Search over 11 films with (100) faces that contain selenium. Target density of states near the Fermi level: 1.0 states/eV per atom within 0.1 states/eV per atom. Each candidate is a separate PBEsol calculation in VASP. Earlier calculations give the mean nearest-neighbour distance for every candidate. These values are listed here.

```
candidate          crystal structure                     film  mean nearest-neighbour distance (Å)
Cr2SeO3(100)                       –   9 Å, Se at the surface                               1.9204
W2SeO3(100)                        –  10 Å, Se at the surface                               2.0393
Ni6SiSe2(100)                   I4mm                    5.3 Å                               2.3091
Ti3Nb3Se2O10(100)                  –  10 Å, Se at the surface                               2.0240
Ta2Se(100)                    P4/nmm                    8.4 Å                               2.6509
Cu3Se2(100)                  P-42_1m                   12.5 Å                               2.3516
PdSe2(100)                      Pa-3                   12.4 Å                               2.4610
Ti3BSe2(100)                       –   10 Å, B at the surface                               2.2791
Sn5Se2O8(100)                      –  12 Å, Se at the surface                               2.1265
Ir5Se2O8(100)                      –  11 Å, Se at the surface                               2.0099
Ti3Se2S(100)                       –   10 Å, S at the surface                               2.4288
```

Among films with (100) faces that contain selenium, a larger mean nearest-neighbour distance mostly goes with a higher density of states near the Fermi level. This is known from earlier results. The search uses it to pick candidates. First: Ti3BSe2(100). Result: 0.7 states/eV per atom. The result is below the target. PdSe2(100) has a larger mean nearest-neighbour distance (2.4610 Å) and is tried next. It gives 0.5 states/eV per atom. The result for PdSe2(100) moved away from the target, against the rule of thumb. The mean nearest-neighbour distance is not all that counts. The search goes on. To raise the result, a crystal with a larger mean nearest-neighbour distance is selected: Ta2Se(100) (2.6509 Å). Its calculation yields 1.0 states/eV per atom. With 1.0 states/eV per atom, Ta2Se(100) meets the target. Three runs were needed.